**Finding the right transverse speed of sound among crystals that contain nickel**

Which of 11 crystals that contain nickel had a transverse speed of sound of 2.98 km/s, within 0.04 km/s? The transverse speed of sound was calculated for one candidate at a time with PBE in VASP 6.6.1. For each candidate, the mean atomic mass was known beforehand:

| candidate | structure | mean atomic mass (u) |
|---|---|---|
| FeCoNi2 | P4/mmm | 58 |
| Ni3Sn | Cu3Au type | 74 |
| NiIr | P4/mmm | 125 |
| Al2NiRu | Heusler | 53 |
| AlNi | R-3m | 43 |
| BeNi | CsCl type | 34 |
| Al3Ni | Cu3Au type | 35 |
| TaMnAlNi | F-43m | 80 |
| Ni3Si2Ge | Pmmn | 51 |
| Ni3P2Cl2 | C2/m | 44 |
| NaNiO2 | C2/m | 28 |

For crystals that contain nickel, earlier results suggested that a higher mean atomic mass usually meant a lower transverse speed of sound, so the search followed that lead.

The calculation for Ni3P2Cl2, the first candidate, gave 2.58 km/s.

That was too low, so the next candidate had a lower mean atomic mass: NaNiO2, with 28 u. It gave 3.69 km/s.

According to a linear estimate, the target corresponded to a mean atomic mass of about 38 u. The best match left was Al3Ni, at 35 u, giving 2.96 km/s.

The match was close enough to 2.98 km/s, and the search among the crystals ended with this one.